The question here is which strain along [100] under uniaxial stress brings the band gap of GaTlTeSe (Fmmm) to 0.452 eV within 0.006 eV. It is answered with PBE calculations in SIESTA. The choice is limited to -2, -1, 0, +1 and +2 %, because runs were possible only at these settings.

At +2 %, the first calculation gives 0.560 eV. With the first run at the limit of the range and its value too high, only the settings on the far side were left to try. 0 % came next and gave 0.503 eV. A straight line through the last two runs reaches the target at about −1.8 %. The nearest available setting is −2 %, which gives 0.449 eV. The result lies close enough to 0.452 eV to count as a match, and the search stopped here.